**Locating a crystal with a given minimum direct gap among crystals that contain sulfur**

The task is to find, among 17 crystals that contain sulfur, one with a minimum direct gap of 5.5 eV within 0.2 eV. Candidates are calculated one after another using GLLB-SC in GPAW. Before these calculations, all structures were relaxed using r2SCAN.

The following table gives the known mean atomic mass for each candidate.

```
candidate,structure,mean atomic mass (u)
ZnGa2S4,I-4,48
CsTaS3,P6_3mc,82
Zn2Cd2Se3S,Pm,78
CdHgS2,Pmn2_1,94
SrC2S2N2,C2/c,29
TiSn3S8,R-3m,55
Mg2SeS,P-4m2,40
ZnGa2S4,I-42m,48
VCu3Se2S2,Cmm2,58
BeHg2S3,Imm2,84
MgCd2S3,Imm2,58
BaCu2S2,I4/mmm,66
ZnS,NiAs type,49
Ge2Sn6Te2Se5S,Pm,96
CdHgS2,Cm,94
InS,Pnnm,73
Mg3Hg3SeS5,P3m1,76
```

Previous work on crystals that contain sulfur shows that a higher mean atomic mass mostly comes with a smaller minimum direct gap, which gives us a sensible order in which to try the candidates.

First, BaCu2S2 is calculated, giving a minimum direct gap of 2.1 eV. The result is below the target, so we move to a crystal with a lower mean atomic mass. We choose Mg2SeS (40 u), which gives 5.4 eV. That matches the target of 5.5 eV within the tolerance, and the search is complete after two runs.